One at a time, 12 point defects in crystals that contain scandium are calculated with PBEsol in VASP 6.6.1 until one has a defect formation energy of 5.75 eV, within 0.30 eV. Values of outward shift of the neighbours for the candidates come from earlier calculations and are given below.

| candidate | crystal structure | defect | mean outward shift of neighbours (Å) |
|---|---|---|---|
| ScZrCu2 | P4/mmm | Zr vacancy, cell of 31 atoms | −0.01 |
| ScGa2InO6 | P-3m1 | Ga vacancy, cell of 29 atoms | 0.12 |
| YSc3AlN5 | Cm | Y-on-Sc antisite (site 1 of 3), cell of 30 atoms | 0.07 |
| Sc2ZnSiO6 | P2_1/c | Si-on-Zn antisite, cell of 40 atoms | −0.24 |
| LuMg6Sc | P-6m2 | Mg vacancy (site 1 of 2), cell of 23 atoms | −0.01 |
| Sc2AlGa2N5 | R-3m | Sc-on-Al antisite, cell of 40 atoms | 0.07 |
| Sc3GaIn4N8 | P3m1 | In-on-Sc antisite (site 2 of 3), cell of 48 atoms | 0.07 |
| ScAl2In3N6 | P3m1 | In vacancy (site 3 of 3), cell of 35 atoms | 0.15 |
| Sc3C2F | P-3m1 | F vacancy, cell of 23 atoms | 0.00 |
| Sc4S3O3 | R32 | O vacancy, cell of 29 atoms | 0.20 |
| Y3Sc2GaN6 | P3m1 | Y vacancy (site 3 of 3), cell of 35 atoms | 0.17 |
| Y2Sc2InN5 | C2/m | Y-on-Sc antisite, cell of 30 atoms | 0.07 |

Earlier results for point defects in crystals that contain scandium show that those with a larger outward shift of the neighbours mostly have a higher defect formation energy. This guides the choice here, though the rule is drawn from point defects in crystals that contain scandium only. First candidate: the Si-on-Zn antisite in Sc2ZnSiO6. It gives 3.06 eV. That is too low, so next comes a crystal with a larger outward shift of the neighbours: the Zr vacancy in ScZrCu2, at −0.01 Å. It gives 2.02 eV. The result for the Zr vacancy in ScZrCu2 moved away from the target, against the rule of thumb. So outward shift of the neighbours is not all that counts. The search continues. Since the value is too low, the Ga vacancy in ScGa2InO6 is chosen for its larger outward shift of the neighbours of 0.12 Å. Its result is 9.55 eV. That is too high, so next comes a crystal with a smaller outward shift of the neighbours: the F vacancy in Sc3C2F, at 0.00 Å. It gives 5.76 eV. This crystal is the one sought. The search is complete after four runs.